Which of 11 crystals of space group C2/m has a Young's modulus of 41 GPa, within 6 GPa? The candidates were calculated one at a time with MACE-MPA-0+D3(BJ) in MACE to answer this.

Earlier calculations give the volume per atom of every candidate, and these values are collected in the following table.

```
candidate     volume per atom (Å³)
MgZnCl4                     21.506
Ge3As2P                     22.219
Mg2Ge3O8                    10.498
Sc3GaIn2N6                  11.462
CaMg2I6                     35.803
W2TeSe3                     21.826
Ca2TaBiO6                   14.082
Zr2Hf3S10                   21.738
ScZn2Al2InO8                11.071
K2LaAlTe4                   33.445
LaAlCu2O4                   13.600
```

Since earlier results for crystals of space group C2/m mostly pair a larger volume per atom with a lower Young's modulus, candidates were chosen with this in mind. Starting with Ca2TaBiO6, the calculation yields 136 GPa. Being too high, the result leads to Ge3As2P, a candidate with a larger volume per atom of 22.219 Å³. Its calculation gives 72 GPa. To bring the value down, the search moves to a larger volume per atom and takes K2LaAlTe4 (33.445 Å³), which gives 42 GPa. This is the crystal that was sought, and the search ends here.